Search over strain along [100] under uniaxial stress for a target uniaxial stress in GaAgSe2 (I-42d)

For GaAgSe2 (I-42d), the strain along [100] under uniaxial stress was sought at which the uniaxial stress equalled 0.3 GPa to within 0.1 GPa. All runs used PBEsol in GPAW. Runs were possible only at -1.6, -0.8, +0.8 and +1.6 %.

Run one was done at +1.6 % and gave 0.6 GPa.
Because more stretching needs more tensile stress, and because the value so far was too high, the search continued with +0.8 %. This run gave 0.3 GPa.
The search ended at +0.8 %, where 0.3 GPa met the target. It required two runs in all.